# A search among films with (110) faces for a chosen electron affinity

LDA calculations in CP2K, done one candidate at a time, are used to find which of 11 films with (110) faces has an electron affinity within 0.080 eV of 3.637 eV.

Earlier calculations provide the band gap of all candidates, listed here.

<table>
<tr><th>candidate</th><th>crystal structure</th><th>film</th><th>band gap (eV)</th></tr>
<tr><td>MgZnO2(110)</td><td>P4/mmm</td><td>6.4 Å</td><td>1.14</td></tr>
<tr><td>SiGe2Sn(110)</td><td>I-42d</td><td>6.3 Å, H-capped</td><td>1.45</td></tr>
<tr><td>ZrO2(110)</td><td>I4_1/amd</td><td>7.1 Å</td><td>3.21</td></tr>
<tr><td>Cd2SeS(110)</td><td>P4/mmm</td><td>5.5 Å</td><td>0.50</td></tr>
<tr><td>TiO2(110)</td><td>rutile</td><td>9.7 Å</td><td>1.39</td></tr>
<tr><td>YPO4(110)</td><td>I4_1/amd</td><td>9.7 Å</td><td>4.77</td></tr>
<tr><td>CdGeAs2(110)</td><td>I-42d</td><td>12.6 Å</td><td>0.62</td></tr>
<tr><td>InN(110)</td><td>zinc blende</td><td>3.6 Å</td><td>1.17</td></tr>
<tr><td>AlN(110)</td><td>zinc blende</td><td>4.7 Å</td><td>1.73</td></tr>
<tr><td>Si(110)</td><td>diamond</td><td>9.7 Å, H-capped</td><td>1.00</td></tr>
<tr><td>SiGe(110)</td><td>zinc blende</td><td>9.8 Å, H-capped</td><td>1.05</td></tr>
</table>

We can use a trend from earlier results for films with (110) faces: those with a larger band gap mostly show a smaller electron affinity.

1. The search begins with Cd2SeS(110), for which the electron affinity is 4.909 eV.
2. The result is too high. Going to a larger band gap leads us to AlN(110) (band gap 1.73 eV), with a result of 3.611 eV.

This crystal therefore meets the target of 3.637 eV, and the search is complete.